### Finding the pressure that gives GaTlBi2 (P4/mmm) a target Fermi velocity

We look for the pressure at which GaTlBi2 (P4/mmm) has a Fermi velocity of 7.14 ×10⁵ m/s, within 0.02 ×10⁵ m/s, and run WC calculations in FLEUR to find it. The crystal structures come from an earlier relaxation with PBE. Runs exist only at the following settings: 0, 1.5, 3 and 6 GPa.

We start at 0 GPa and obtain 6.97 ×10⁵ m/s. The search opens at the extreme setting, and the result falls short of the target. Settings on one side are all that is left, and the next run, at 3 GPa, yields 7.21 ×10⁵ m/s.

A straight line through the last two runs reaches the target at about 2.1 GPa. The nearest available setting is 1.5 GPa, which gives 7.14 ×10⁵ m/s. With this result inside the tolerance, the search is complete.

The table below gives each run in the sequence in which it took place.

| pressure (GPa) | mean Fermi velocity (×10⁵ m/s) |
|---|---|
| 0 | 6.97 |
| 3 | 7.21 |
| 1.5 | 7.14 |